### Searching over the biaxial strain in the (100) plane for a target density in GaAlN2 (Cm)

Our question concerns GaAlN2 (Cm): for which biaxial strain in the (100) plane is its density equal to 4.569 g/cm³, within a tolerance of 0.010 g/cm³? We answer it by calculation, using UPET 0.3.1 with PET-OMat-S. It should be kept in mind that runs are possible at -2, -1, 0, +1 and +2 % and at no other settings.

A first calculation is made at 0 %. The result is 4.631 g/cm³. The value so far is too high. We know that stretching a crystal usually lowers its density, so the next setting to try is +2 %. It gives 4.509 g/cm³. A linear estimate from the last two runs places the target near +1.0 %. The closest setting we can use is +1 %, and there the result is 4.569 g/cm³. With this result the target is met within the tolerance. In total the search required three runs.